**The minimum direct gap of Sc2P3H3O9 (P6_3/m) and the biaxial strain in the (0001) plane needed to hit the target**

The question was what biaxial strain in the (0001) plane brings the minimum direct gap of Sc2P3H3O9 (P6_3/m) to 4.57 eV, give or take 0.01 eV. I searched for the answer with PBE in the unnamed code. Any run I do has to be at one of 0, +1.2, +2.4 and +3.6 %, as no other settings are possible.

I started at +2.4 % and got 4.61 eV.

The value was above the target. Since a single run doesn't show the direction, I made a second one at 0 %, which gave 4.70 eV.

From a linear estimate based on the last two results, the target should lie near +3.5 %. I ran the closest available setting, +3.6 %, and got 4.57 eV.

This meets the target of 4.57 eV within the tolerance, and I ended the search after three runs.

Listed in the order I made them, these are all the runs mentioned above.

```
strain (%)  minimum direct gap (eV)
2.4                            4.61
0                              4.70
3.6                            4.57
```